# Matching a wanted surface energy among films with (11-20) faces

Candidate by candidate, PET-OMat-S+D3(BJ) calculations in UPET test 11 films with (11-20) faces for a surface energy within 0.05 J/m² of 0.95 J/m².

The following table collects the mean nearest-neighbour distance of each candidate, as known from earlier calculations.

| candidate | crystal structure | film | mean nearest-neighbour distance (Å) |
|---|---|---|---|
| In5SbP4(11-20) | R3m | 4.2 Å | 2.5457 |
| CdHgS2(11-20) | P3m1 | 4.2 Å | 2.4742 |
| ZnGeN2(11-20) | R3m | 9.7 Å | 1.8587 |
| ZnBe3Te2S2(11-20) | R3m | 5.8 Å | 2.1934 |
| BeO(11-20) | wurtzite | 4.0 Å | 1.5670 |
| Cd2HgTe2Se(11-20) | P3m1 | 4.5 Å | 2.6949 |
| MgSiN2(11-20) | P3m1 | 4.6 Å | 1.7713 |
| GaInN2(11-20) | P3m1 | 6.7 Å | 1.9561 |
| MgZn3O4(11-20) | P3m1 | 8.1 Å | 1.9388 |
| GaP(11-20) | wurtzite | 7.7 Å | 2.3343 |
| Ga3AsP2(11-20) | P3m1 | 5.8 Å | 2.3677 |

In earlier results for films with (11-20) faces, candidates whose mean nearest-neighbour distance is larger mostly have a surface energy that is lower. This guides which one the search tries. The first candidate is In5SbP4(11-20), and its surface energy comes out at 0.59 J/m². Too low. We turn to Ga3AsP2(11-20), whose mean nearest-neighbour distance is smaller at 2.3677 Å, and obtain 0.97 J/m². This crystal fits the target, and the search finishes after two runs.